Which strain along [001] under uniaxial stress gives PdPtTe4 (P2_1/c) the volume per atom we want?

At which strain along [001] under uniaxial stress does the volume per atom of PdPtTe4 (P2_1/c) reach 23.89 Å³, to within 0.01 Å³? Calculations with PET-OMAD-S in UPET can answer that. The calculations can only be run at a fixed set of settings: -2.4, -1.2, 0, +1.2 and +2.4 %.

At -2.4 %, the starting point, the result is 23.69 Å³.

It is well established that stretching a crystal usually gives it more volume. Given that the current value is too low, 0 % is the natural next choice, and it yields 23.83 Å³.

A straight line through the last two runs reaches the target at about +1.0 %. The nearest available setting is +1.2 %, which gives 23.89 Å³.

That meets the target within the tolerance, so no further runs are needed.

Laid out in order, the runs described above look like this.

| strain (%) | volume per atom (Å³) |
|---|---|
| -2.4 | 23.69 |
| 0 | 23.83 |
| 1.2 | 23.89 |